Biaxial strain in the (001) plane as a control parameter for the mean nearest-neighbour distance of HfWO4 (Pmn2_1)

The aim was to identify the biaxial strain in the (001) plane at which HfWO4 (Pmn2_1) has a mean nearest-neighbour distance of 2.0017 Å, within 0.0007 Å. To this end, WC calculations were carried out with SIESTA. The available settings are restricted to -1.2, 0, +1.2 and +2.4 %.

At 0 %, a value of 2.0057 Å was obtained.

The value obtained so far was too high. Since stretching a crystal usually moves its atoms apart, the search moved to -1.2 %, which gave 2.0016 Å. This is within the tolerance, and the search was therefore ended.